**Screening crystals that contain copper for a chosen transverse speed of sound**

Aim of this series: pick out, from 9 crystals that contain copper, a crystal with a transverse speed of sound of 1.66 km/s within 0.04 km/s, calculating one candidate at a time with SevenNet-0 in SevenNet.

Values of mean nearest-neighbour distance from earlier calculations, one per candidate:

```json
[
  {"candidate": "Mg2CuAgAs2", "structure": "P-4m2", "mean nearest-neighbour distance (Å)": 2.7043},
  {"candidate": "Cu2SnPbTe4", "structure": "I-4", "mean nearest-neighbour distance (Å)": 2.7043},
  {"candidate": "Al5Ni4Cu", "structure": "C2/m", "mean nearest-neighbour distance (Å)": 2.4109},
  {"candidate": "Ti2AlCu", "structure": "P3m1", "mean nearest-neighbour distance (Å)": 2.7320},
  {"candidate": "TiCu", "structure": "C2/m", "mean nearest-neighbour distance (Å)": 2.4848},
  {"candidate": "Co4Cu", "structure": "Cm", "mean nearest-neighbour distance (Å)": 2.4597},
  {"candidate": "ThNaCuS3", "structure": "Cmcm", "mean nearest-neighbour distance (Å)": 2.5188},
  {"candidate": "Rb2Cu3S4", "structure": "Fmmm", "mean nearest-neighbour distance (Å)": 2.5624},
  {"candidate": "In6CoCu2Au3", "structure": "P2/m", "mean nearest-neighbour distance (Å)": 2.7170}
]
```

For crystals that contain copper, earlier results showed mean nearest-neighbour distance and transverse speed of sound moving in opposite directions: where the mean nearest-neighbour distance was larger, the transverse speed of sound was mostly lower. The candidates were chosen accordingly.

Run 1 was on Co4Cu. The transverse speed of sound came to 2.34 km/s. Too high, so a crystal with a larger mean nearest-neighbour distance was taken next: Rb2Cu3S4 (mean nearest-neighbour distance 2.5624 Å). It gave 1.41 km/s. From a straight line through the last two points, the target lay at a mean nearest-neighbour distance of about 2.5348 Å. ThNaCuS3, at 2.5188 Å, was the closest match left, and it gave 1.64 km/s. Its result lay within the tolerance, so this was the crystal looked for. The search ended after three runs.